At what biaxial strain in the (001) plane does the in-plane stress of GeNi2O4 (spinel) reach 4.54 GPa, within 0.50 GPa? Calculations with PBEsol in VASP 6.6.1 are used to answer this. The available settings are limited to -1.6, -0.8, +0.8 and +1.6 %.

A first calculation at −0.8 % gives −2.45 GPa. Given that more stretching needs more tensile stress and that the present value is too low, the next run uses +0.8 %. Its result is 2.31 GPa. The last two runs, joined by a straight line, point to about +1.55 %. At +1.6 %, the nearest available setting, the result is 4.47 GPa. With this result inside the tolerance, the search is complete after three runs.